**Which of the crystals that contain silicon has the required formation energy**

Which of 17 crystals that contain silicon has a formation energy of -0.862 eV/atom, within 0.100 eV/atom? We calculated the formation energy for one candidate at a time with PBE+U in VASP.

For all candidates the mean atomic mass is already available:

```
candidate,structure,mean atomic mass (u)
Gd2RhSi3,P6_3/mmc,84
GdAu4Si2,P4_2/mmc,143
Na6CoSi2O8,P-1,22
Cr2Si2O7,C2/m,25
Gd2PdIrSi2,Pmc2_1,112
Ca4GdSiGe2,I4/mcm,61
CaGd2Au7Si4,Pnnm,132
Li2MnSi2O6,C2/c,20
Eu2Ag3Si5,Ibam,77
Ca2CoSi2O7,P-42_1m,26
SrNi3Si4O12,C2,28
GdCoNi8Si2,I4_1/amd,62
Na4Eu2SiAs4,Cc,66
CsVSiO4,P6_3,39
NiAg2Si2O6,Fdd2,39
Li3Cr3SiO8,P2,22
Gd2Fe12Si7,P-6,56
```

Earlier results for crystals that contain silicon suggest that the formation energy is mostly higher where the mean atomic mass is higher, and the search uses this as a guide. Starting with CsVSiO4, we obtain -2.744 eV/atom. The value is too low, so the next candidate, Gd2PdIrSi2, has a higher mean atomic mass (112 u). It yields -0.940 eV/atom. This is the crystal sought, so the search ends here.